The question now is which of 12 films with (010) faces has an ionisation energy of 4.59 eV, to within 0.06 eV. I calculate the ionisation energy with r2SCAN in VASP 6.6.1, one candidate at a time.

The table below lists the band gap of every candidate, taken from earlier calculations.

| candidate | crystal structure | film | band gap (eV) |
|---|---|---|---|
| MgCd4Te4S(010) | Cm | 6.9 Å | 2.1 |
| MgZnO2(010) | C2/m | 6.0 Å | 1.5 |
| Al2AsN(010) | Cm | 8.9 Å | 0.9 |
| Al3AsPN(010) | Imm2 | 3.7 Å | 1.6 |
| Zn5Te4Se(010) | Cm | 6.4 Å | 2.0 |
| AlB3P2N2(010) | Cm | 7.6 Å | 1.1 |
| Ge2SnN4(010) | P2_1/m | 6.4 Å | 0.9 |
| Ge2SiN4(010) | P2_1/m | 6.0 Å | 1.8 |
| Zn2CdHg2Te5(010) | Imm2 | 4.5 Å | 1.8 |
| NbVO5(010) | Cm | 9.3 Å | 1.9 |
| MgCd2Te2Se(010) | Cm | 9.0 Å | 2.3 |
| PbSO3(010) | P2_1/m | 5.3 Å | 3.8 |

For films with (010) faces, I know from earlier results that the ionisation energy mostly rises with the band gap. Where I need a higher ionisation energy, I pick a candidate whose band gap is larger. The first candidate is MgZnO2(010). It gives 5.05 eV. The result is too high. The next candidate should have a smaller band gap, so I take AlB3P2N2(010), with 1.1 eV, and obtain 4.97 eV. Since the value lies above the target, I choose a crystal with a smaller band gap. This is Al2AsN(010) (0.9 eV), which gives 4.58 eV. The crystal I was looking for is Al2AsN(010), with 4.58 eV.